Here the question was which of 9 crystals that contain zinc reaches a band gap of 1.930 eV, to within 0.100 eV. The candidates were done one after another with PBEsol in SIESTA. Here is the formation energy of each candidate, taken from earlier calculations:

```
candidate          formation energy (eV/atom)
ZnS (R3m)                             -0.9074
Zn2SiO4 (I-42d)                       -2.1586
Zn2Pb (P6_3/mmc)                       0.1125
ZnCdHg2Te4 (Cm)                       -0.1874
Zn2AlCuS4 (I-42m)                     -0.8274
ZnSn2Te3 (P-3m1)                      -0.2309
Zn3Ru2 (P4_132)                       -0.0967
ZnAg2Sn (Heusler)                      0.0711
La2ZrZnO6 (Fm-3m)                     -3.0277
```

For crystals that contain zinc, earlier results suggest a trend: the formation energy and the band gap tend to move in opposite directions, so those with a higher formation energy mostly have a smaller band gap. This guides which one to pick. The first candidate is ZnS, and its band gap comes out at 2.416 eV. This is more than the target, which points toward a higher formation energy. ZnCdHg2Te4, with -0.1874 eV/atom, gives 0.250 eV. From a linear estimate based on the last two results, a formation energy of about -0.7458 eV/atom is needed. Among the remaining crystals Zn2AlCuS4, at -0.8274 eV/atom, is nearest to that. It gives 1.919 eV. That is close enough to 1.930 eV, so the search stops with this crystal.